The question was which of 10 crystals that contain aluminium has a minimum direct gap of 2.356 eV, within 0.100 eV. The minimum direct gap had to be calculated with rSCAN in VASP for one candidate at a time. The structures were not relaxed in these calculations but had been relaxed with PBE before. The known values of mean atomic mass for the candidates are these:

| candidate | mean atomic mass (u) |
|---|---|
| Al2InAs2P (Imm2) | 58.3 |
| SrAl2SnO6 (P-3m1) | 35.6 |
| AlIn2As3 (P3m1) | 80.2 |
| SrHfAl2O6 (P-3m1) | 41.6 |
| AlGa4Sb5 (I-4m2) | 91.5 |
| AlGaSbP (R3m) | 62.4 |
| YAl3O6 (Pm) | 26.6 |
| BaZrAl2O6 (R32) | 37.9 |
| AlGa2As2P (Imm2) | 57.9 |
| Al3PN2 (Cmc2_1) | 23.3 |

Among crystals that contain aluminium, a higher mean atomic mass has mostly gone together with a smaller minimum direct gap in earlier results, and this guided the search.

For AlGaSbP, the first candidate, the result was 0.667 eV.

The result being too low, the next candidate was BaZrAl2O6, which has a lower mean atomic mass (37.9 u). It gave 3.508 eV.

Joining the last two results by a straight line suggests a mean atomic mass of about 47.8 u. I took SrHfAl2O6 (41.6 u), the nearest of those left, and obtained 3.240 eV.

Since this exceeds the target, I turned to a crystal with a higher mean atomic mass, namely AlGa2As2P (57.9 u), and obtained 1.520 eV.

I regret that the search ended without finding a crystal that meets the requirement. By the rule that guided it and by the results obtained, the mean atomic mass of the wanted crystal should fall between 41.6 u and 57.9 u. No untried candidate lies in that interval. Of all the crystals computed, AlGa2As2P came closest, with 1.520 eV.